Among 11 crystals of three elements, we seek a band gap of 1.57 eV, allowing a deviation of 0.09 eV. Calculations with GFN1-xTB in tblite proceed one candidate at a time. The crystal structures used here come from an earlier relaxation with PBE.

Each candidate comes with a known mean atomic mass, listed here.

| candidate | structure | mean atomic mass (u) |
|---|---|---|
| TaSi7C8 | R3m | 29.60 |
| Si7Ge2Sn | R3m | 46.06 |
| NbSi6C7 | R3m | 24.68 |
| Si7SnC8 | P3m1 | 25.71 |
| Si7SnC8 | Cm | 25.71 |
| TaSi7C8 | P3m1 | 29.60 |
| Si6GeC7 | R3m | 23.23 |
| Si7Ge3C4 | R3m | 33.04 |
| Si7PbC8 | P3m1 | 31.24 |
| Si4Ge5Sn | R3m | 59.42 |
| HfSi4C5 | R3m | 35.09 |

The choice of the next candidate follows a trend seen in earlier results for crystals of three elements: a higher mean atomic mass mostly comes with a smaller band gap. The first candidate is TaSi7C8 (P3m1), and its band gap comes out as 0.00 eV. Too low a value calls for a lower mean atomic mass. With 23.23 u, Si6GeC7 fits, and its calculation yields 2.24 eV. A straight line through the last two results puts the target at a mean atomic mass of about 25.14 u. Among the remaining candidates, NbSi6C7 comes nearest (24.68 u), and it gives 0.00 eV. After three runs, the search ends without a match. The results so far, together with the rule that guides the search, place the wanted crystal at a mean atomic mass between 23.23 u and 24.68 u, but none of the untried candidates falls in that range. The closest result belongs to Si6GeC7, at 2.24 eV.